## Matching a target maximum zone-centre phonon frequency without LO shift in CoSi2 (fluorite) through the pressure

Here the goal is a maximum zone-centre phonon frequency without LO shift of 343.40 cm⁻¹ for CoSi2 (fluorite), within 0.60 cm⁻¹, and the setting to vary is pressure. All runs use PET-OMAD-S in UPET. Runs were only possible at 0, 1.5, 3 and 4.5 GPa, so the answer is limited to those points.

I began at 0 GPa and got 339.84 cm⁻¹.

With the first run at the end of the range already too low, the search could only move one way. Running 1.5 GPa gave 343.66 cm⁻¹.

Close enough: the result is within tolerance, and two runs were needed in total.

Exactly 343.40 cm⁻¹ would fall at about 1.40 GPa, interpolated between the runs.